Find one of 8 films with (010) faces whose electron affinity is 2.13 eV, within 0.08 eV. You compute the candidates one after another using LDA in GPAW 26.7.0. A separate r2SCAN relaxation fixed the crystal structures before this step.

We start from known values. The next table gives the band gap of each candidate from earlier work.

| candidate | crystal structure | film | band gap (eV) |
|---|---|---|---|
| ZrHfO4(010) | Pmmn | 7.1 Å | 3.3 |
| Ag4TeSe(010) | Pc | 8.7 Å | 0.5 |
| Ga3AlN4(010) | Cm | 4.7 Å | 1.4 |
| PbCl2(010) | Pnma | 6.7 Å | 2.6 |
| Si4GeSn(010) | Imm2 | 12.0 Å, H-capped | 0.5 |
| NaHS(010) | P2_1/m | 9.0 Å | 3.0 |
| Al2Ga2AsP3(010) | Cm | 9.8 Å | 0.9 |
| PbF2(010) | Pnma | 9.6 Å | 4.1 |

The choice follows a trend from earlier results for films with (010) faces. Where the band gap is larger, the electron affinity is mostly smaller. Si4GeSn(010) comes first, with an electron affinity of 3.65 eV. Too high, so you choose PbCl2(010), whose band gap is larger at 2.6 eV. The calculation gives 4.87 eV. The rule of thumb fails for PbCl2(010), whose result lies further from the target. Other factors besides the band gap matter, and the search continues. To bring the value down, you take PbF2(010), with a larger band gap (4.1 eV), and obtain 2.08 eV. The value is close enough to 2.13 eV, so this crystal is the answer.